### Selection from crystals that contain strontium by transverse speed of sound

Which of 12 crystals that contain strontium has a transverse speed of sound of 1.88 km/s, within 0.08 km/s, is examined here with r2SCAN in VASP, the transverse speed of sound being calculated for one candidate at a time.

Values of the volume per atom are available from earlier calculations for all candidates and are collected in the table below.

| candidate | structure | volume per atom (Å³) |
|---|---|---|
| Sr3PbO | Pm-3m | 27.798 |
| SrWO3 | cubic perovskite | 12.709 |
| SrCd2As2 | P-3m1 | 25.959 |
| SrI2 | fluorite | 43.372 |
| SrGa2P2 | P6_3/mmc | 22.389 |
| Sr3As2 | Immm | 40.450 |
| SrHg | CsCl type | 31.253 |
| K5Sr2P3 | I4/mmm | 33.591 |
| SrMgSi | P4/nmm | 25.802 |
| Sr4H3F5 | P-43m | 16.350 |
| SrPb3S4 | Pm-3m | 26.864 |
| SrPbO3 | Imma | 14.925 |

The choice of candidates was guided by earlier results for crystals that contain strontium, according to which those with a larger volume per atom mostly show a lower transverse speed of sound.

1. For SrGa2P2, the first crystal calculated, the transverse speed of sound comes out as 3.53 km/s.
2. This result is too high, so a crystal with a larger volume per atom is taken next: SrI2, with a volume per atom of 43.372 Å³. It gives 1.26 km/s.
3. A straight-line estimate through the latest two results gives a volume per atom of about 37.641 Å³. Of the candidates not yet calculated, Sr3As2 lies nearest, at 40.450 Å³, and yields 1.89 km/s.

This crystal meets the target within the tolerance and is thus the one being looked for.